The task is to find, among 14 crystals that contain selenium, one whose minimum direct gap is 1.97 eV, within 0.10 eV. I calculate candidates one by one with PBE in FLEUR MaX-R8.1. The geometries are those relaxed with PBEsol, a separate step with another method.

I start from the known mean atomic mass of the candidates, listed here.

```
candidate,mean atomic mass (u)
Cd2TeSe (R3m),107.85
Mg3Te2Se (P-3m1),67.85
Mn2SeS (R-3m),55.23
ZnBeSe2 (R3m),58.08
Zn4SeS3 (P3m1),54.58
CaAl2Se4 (I-4),58.56
Zn2SeS (Cm),60.45
Zn4Se3S (P-43m),66.31
Y2SeO2 (I4/mmm),57.76
Ge2SnSe3 (Cm),83.48
CdPbSeS (R3m),107.66
Mg4Se3S (P-43m),45.77
Ga4SeS3 (Pm),56.76
BaZrSeO2 (P4/mmm),67.90
```

The choice follows a trend from earlier results for crystals that contain selenium: a higher mean atomic mass mostly comes with a smaller minimum direct gap.

For CaAl2Se4, the first candidate, the minimum direct gap comes out at 3.02 eV.

That is too high, so I take a crystal with a higher mean atomic mass next: BaZrSeO2, whose mean atomic mass is 67.90 u. It gives 2.00 eV.

This meets the target 1.97 eV within the tolerance, and the search ends with this crystal.